At which pressure does the volume per atom of Ta2O5 (Pmmn) reach 13.91 Å³, within 0.04 Å³? Calculations with PBE in SIESTA 5.4.2 answer this. The settings open to calculation are 0, 3, 6 and 12 GPa, and no others.

The first run, at 0 GPa, gives 14.09 Å³. The current value is too high. It is known that pressure lowers the volume per atom. The next setting is therefore 3 GPa, giving 13.89 Å³.

That is close enough to the target, so the search stops here. An interpolation between runs gives about 2.70 GPa for exactly 13.91 Å³.